## Searching crystals that contain aluminium for a chosen effective electron mass

This search goes through 14 crystals that contain aluminium to find one with an effective electron mass of 0.716 mₑ, within 0.030 mₑ. The effective electron mass is calculated with LDA in VASP, one candidate at a time. As a preparation step, all crystal structures were relaxed with r2SCAN. Here is the minimum direct gap of every candidate, taken from earlier calculations:

| candidate | minimum direct gap (eV) |
|---|---|
| AlGaIn4N6 (Cm) | 0.65 |
| Al4GaInAs6 (C222) | 1.05 |
| ZrAl2PbO6 (P4/mmm) | 2.62 |
| Al4GeO8 (C2/m) | 4.03 |
| InAlN2 (P3m1) | 0.35 |
| Ca2TaAlO6 (Fm-3m) | 3.49 |
| AlInO3 (R32) | 2.84 |
| InAlN2 (Cm) | 1.23 |
| Ba2TaAlO6 (Fm-3m) | 3.56 |
| AlGaCu2O4 (Imm2) | 1.56 |
| AlGa3In2N6 (P31m) | 1.28 |
| HfAl2PbO6 (P4/mmm) | 2.96 |
| Mg2TaAlO6 (Fm-3m) | 1.56 |
| ScAl5N6 (P3m1) | 2.91 |

Here a trend helps: among crystals that contain aluminium, a larger minimum direct gap mostly goes with a larger effective electron mass, according to earlier results. This guides which candidate to try next.

Starting with InAlN2 (P3m1), the calculation yields 0.128 mₑ. This is too low, so a crystal with a larger minimum direct gap is taken next: ZrAl2PbO6, with 2.62 eV. It gives 0.688 mₑ. That value is close enough to the target of 0.716 mₑ, and this crystal is the one the search was after. It took two runs.